This section looks for a crystal among 9 crystals that contain tantalum whose bulk modulus is 300.2 GPa, give or take 6.0 GPa. Candidates are calculated one by one with PET-OMAD-S in UPET 0.3.1.

The mean nearest-neighbour distance of every candidate is already known from earlier calculations. The table below collects these values.

```
candidate          mean nearest-neighbour distance (Å)
TaNbAl6 (C2/m)                                    2.70
TiTaRu2 (Heusler)                                 2.68
Zr2TaGe2 (P4/mbm)                                 2.64
ZrTa2C3 (Immm)                                    2.23
HfTaCu2 (P-6m2)                                   2.77
TaNbW2Si8 (Cmmm)                                  2.64
TaNbSb2 (Pc)                                      2.77
Ta5NbC6 (C2/m)                                    2.21
TaNb2CN2 (P-6m2)                                  2.21
```

The choice is guided by earlier results for crystals that contain tantalum: those whose mean nearest-neighbour distance is larger mostly have a bulk modulus that is lower.

1. Starting with Zr2TaGe2, the calculation gives 140.1 GPa.
2. With the result below the target, we try Ta5NbC6, whose mean nearest-neighbour distance of 2.21 Å is smaller. Its result is 301.7 GPa.

That settles it: this is the crystal the search set out to find.